This section records a search among 10 crystals of space group Amm2 that contain phosphorus for one with a formation energy of −0.231 eV/atom, within 0.040 eV/atom. Each candidate was calculated in turn with SevenNet-0 in SevenNet. The following table shows, for every candidate, the volume per atom known from earlier calculations.

```
candidate     volume per atom (Å³)
Ga4As3P                     22.942
Al2GaBP3N                   15.907
Al4As3P                     22.785
Au2PbSbP                    26.496
La2Pd4AsP3                  18.427
La2Pd4As3P                  19.503
Ta2Nb2WMoP6                 15.449
Sr2Pd4BiAsP2                21.080
Ta2NbP3                     16.022
CdSnP2                      26.493
```

For crystals of space group Amm2 that contain phosphorus, earlier results indicate that a larger volume per atom mostly goes with a higher formation energy, and I chose the candidates with this in mind.

The first candidate is Au2PbSbP, and its formation energy comes out as −0.013 eV/atom. Too high, so I looked for a smaller volume per atom and took Ga4As3P (22.942 Å³). The result is −0.367 eV/atom. Too low, so I looked for a larger volume per atom and took CdSnP2 (26.493 Å³). The result is −0.068 eV/atom. Outcome of the search: no crystal found. Judging from the results and the rule I followed, the volume per atom of the wanted crystal should lie between 22.942 Å³ and 26.493 Å³, yet no remaining candidate has a value there. Closest result: Ga4As3P, −0.367 eV/atom.